Calculations with r2SCAN in GPAW were used to find the biaxial strain in its plane giving HfS2 (single layer) a film height of 2.86 Å, within 0.01 Å. Only the settings -1.5, 0, +1.5 and +3 % were available for the runs.

A first run at +3 % gave 2.77 Å.
With the first run already at the end of the available settings and its result too low, only one side was left to search. The run at 0 % followed and gave 2.87 Å.
The result fell within the tolerance, and no further runs were needed.
Interpolated between the runs, exactly 2.86 Å would have been reached at about +0.30 %.